# Tuning the density of states near the Fermi level of NiSb (NiAs type) through the biaxial strain in the (0001) plane

Here the task is to find which biaxial strain in the (0001) plane gives NiSb (NiAs type) a density of states near the Fermi level of 0.472 states/eV per atom, within 0.005 states/eV per atom, and PBEsol+SOC calculations in Elk do the work. The starting point is a set of structures relaxed with PBEsol, a different method from the one behind these results. Now, runs can be done at -1, 0, +1 and +2 %, but not at any other setting.

First we try 0 %. That gives 0.508 states/eV per atom. We're too high, and we need a second point to see the trend, so we run at -1 %. The result is 0.473 states/eV per atom. That result is within the tolerance, and the search ends.